Goal: a volume per atom of 11.55 Å³ for ZrN (NiAs type), within 0.01 Å³, by adjusting the strain along [11-20] under uniaxial stress. All runs use LDA in GPAW 26.7.0. The workflow only runs at a fixed set of settings, so I can choose among -1.5, -0.75, 0, +0.75 and +1.5 % and no other values.

My first run is at 0 % and gives 11.45 Å³. The value so far is too low. Since stretching a crystal usually gives it more volume, I moved to +0.75 %, which gave 11.50 Å³. A linear estimate from the last two runs puts the target near +1.50 %, so I run at +1.5 %, the closest setting available. It gives 11.55 Å³. That is within the tolerance, so the search stops here.

The table below lists every run described above, in the order I made them.

```
strain (%)  volume per atom (Å³)
0                          11.45
0.75                       11.50
1.5                        11.55
```